## Selecting from crystals that contain titanium by transverse speed of sound

This section searches 16 crystals that contain titanium for one with a transverse speed of sound of 3.6 km/s, within 0.1 km/s, calculating one candidate at a time with MACE-MPA-0 in MACE 0.3.16. For each candidate, earlier calculations provide the volume per atom:

| candidate | structure | volume per atom (Å³) |
|---|---|---|
| ZrHfTiNbO8 | Pm | 11.331 |
| TiAg3 | P4/mmm | 17.741 |
| TiVN2 | P-3m1 | 9.293 |
| Ti2AlGa | P4/mmm | 15.907 |
| TiVC2 | P4/mmm | 9.484 |
| TiTa5Ru6 | P2/m | 15.811 |
| TiNiWMo | F-43m | 14.633 |
| CaHfTiPbO6 | Pm | 13.447 |
| CaTiTeO2 | P3m1 | 16.601 |
| Ti2MnAl2FeNi2 | P-4m2 | 12.412 |
| Ti6AlSnC2 | Fm-3m | 14.659 |
| Ti2GaCu | I4/mmm | 15.162 |
| HfTiNb2O8 | Cmm2 | 12.059 |
| TiRu2W | P4/mmm | 14.521 |
| TiZnO3 | Pna2_1 | 10.389 |
| Ti3NbAl12 | Im-3m | 15.594 |

Among crystals that contain titanium, a larger volume per atom has mostly gone with a lower transverse speed of sound in earlier results, and the search uses this as a guide.

A first calculation, for CaHfTiPbO6, yields a transverse speed of sound of 2.6 km/s.

For ZrHfTiNbO8, chosen for its smaller volume per atom of 11.331 Å³ after a result that was too low, the calculation gives 2.6 km/s.

Too low. Moving to a smaller volume per atom, the next choice is TiVC2 (9.484 Å³), which yields 6.0 km/s.

From a linear estimate through the last two results, the target lies near a volume per atom of 10.788 Å³. The closest remaining candidate is TiZnO3, at 10.389 Å³, which gives 3.6 km/s.

The target of 3.6 km/s is met within the tolerance by this crystal, and no further candidates are needed.